### Finding the right share of Zn replaced by Ga for the lattice parameter c of ZnO (wurtzite)

Which share of Zn replaced by Ga puts the lattice parameter c of ZnO (wurtzite) at 5.3574 Å, allowing 0.0030 Å either way? Runs with PBE in VASP provide the answer. The calculations could be run only at 0, 5.56, 12.5 and 25 %.

The first run, at 0 %, gives 5.3060 Å. The first result, from an end of the range, was too low. All remaining settings lie on one side of it. The next choice is 5.56 %. That run returns 5.3255 Å. A straight line through the last two runs reaches the target at about 14.7 %. The nearest available setting is 12.5 %, which gives 5.3506 Å. Right direction, not far enough. The search continues at 25 %, which yields 5.3594 Å. The value falls within the tolerance. With four runs, the search is complete.